A volume per atom of 22.08 Å³, within 0.70 Å³, is the target for a search among 8 crystals that contain calcium. Each candidate is calculated in turn with r2SCAN+D3(BJ) in VASP.

Known values of mean atomic mass for all candidates are given in the following table.

\begin{tabular}{lrr}
\hline
candidate & structure & mean atomic mass (u) \\
\hline
CsCaBr3 & cubic perovskite & 82.5 \\
Cs2CaH2Cl2 & P4/mmm & 54.1 \\
CaSbAsO6 & P312 & 37.0 \\
CaLi4HgSn2 & R-3m & 63.2 \\
Ca3Cu2Cl2O4 & I4/mmm & 34.7 \\
CaAg2H2Cl2 & P4/mmm & 47.0 \\
Na2CaH2Cl2 & P4/mmm & 22.7 \\
CsCaF3 & cubic perovskite & 46.0 \\
\hline
\end{tabular}

Earlier results for crystals that contain calcium show that those with a higher mean atomic mass mostly have a larger volume per atom. For crystals that contain calcium, this is used to guide the choice.

The first candidate is Ca3Cu2Cl2O4, with a calculated volume per atom of 14.09 Å³. A higher mean atomic mass is sought because the last value is too low. The candidate Cs2CaH2Cl2 (54.1 u) is taken and gives 30.97 Å³. The last two results, joined by a straight line, point to a mean atomic mass of about 43.9 u. The candidate CsCaF3, with 46.0 u, lies closest and gives 18.33 Å³. A straight-line estimate through the last two results gives a mean atomic mass of about 48.4 u. The nearest remaining candidate, CaAg2H2Cl2 at 47.0 u, yields 20.56 Å³. From the results so far and the rule guiding the search, a mean atomic mass between 47.0 u and 54.1 u is indicated for the wanted crystal. No untried candidate falls in this range, and the search is ended after four runs. The closest result was obtained for CaAg2H2Cl2, with 20.56 Å³.